Which biaxial strain in the (0001) plane gives HfS2 (CdI2 type) a minimum direct gap of 1.735 eV, within 0.010 eV? Runs with PBE+D3(BJ) in GPAW settle this. Only -3, -2, -1 and 0 % may be used as settings for the runs.

Run 1 at 0 %: 1.785 eV. The first run, at the outermost setting, gave a value that is too high. With that, the search can only move in one direction. Next comes -2 %, with a result of 1.667 eV. A straight line through the two latest results meets the target near -0.8 %, so the next run is at -1 %: 1.739 eV. This falls within the tolerance, which ends the search.